Using PBE in CP2K, candidates from 10 crystals of space group I-4 are calculated one after another to find an effective electron mass of 0.86 mₑ, within 0.02 mₑ. Relaxation of the crystal structures had been done beforehand with PBEsol. Each candidate's minimum direct gap, known from earlier calculations, appears in the following table.

```
candidate   minimum direct gap (eV)
SiGe5N8                       2.341
ZrHfGe2O8                     4.163
LaScAlBiO6                    2.284
AlGa4Sb5                      0.381
BaSrHfTiO6                    2.533
Zn4SiGeO8                     2.487
AlGa4N5                       2.205
NaLiIn2Se4                    1.578
SiGeSn2O8                     1.516
ZrHfGeSnO8                    3.655
```

The choice draws on earlier results for crystals of space group I-4: those with a larger minimum direct gap mostly show a larger effective electron mass.

First in line is ZrHfGeSnO8, whose effective electron mass is 0.57 mₑ.

This is too low, so a crystal with a larger minimum direct gap is next: ZrHfGe2O8, with 4.163 eV. It gives 0.85 mₑ.

That value lies close enough to 0.86 mₑ, and this crystal ends the search after two runs.